### Finding the biaxial strain in the (0001) plane that gives SrMgSe2 (R-3m) a chosen minimum direct gap

At which biaxial strain in the (0001) plane does the minimum direct gap of SrMgSe2 (R-3m) reach 2.403 eV, within 0.010 eV? This section answers the question with PBEsol calculations in FLEUR. You may choose only among -2.25, -1.5, -0.75 and 0 %, since no other settings can be run.

A first calculation at 0 % yields 2.238 eV. The first run used a setting at one end of the range, and its value came out too low. Only settings on one side remain, so the next run uses -1.5 %. It gives 2.398 eV. With this result close enough to 2.403 eV, the search ends after two runs.